Finding the biaxial strain in the (0001) plane at which Zr4WC5 (R-3m) reaches the wanted density

At what biaxial strain in the (0001) plane does Zr4WC5 (R-3m) reach a density of 8.360 g/cm³, to within 0.020 g/cm³? I run PET-OMAD-S calculations in UPET 0.3.1 to answer that. I can run the calculations at -1, 0, +1 and +2 % and at no other settings.

I start at +1 % and get 8.257 g/cm³.

At this point the result is too low, and stretching a crystal usually lowers its density. That points to 0 %, and the run there gives 8.363 g/cm³. That result is close enough to 8.360 g/cm³, and the search ends after two runs.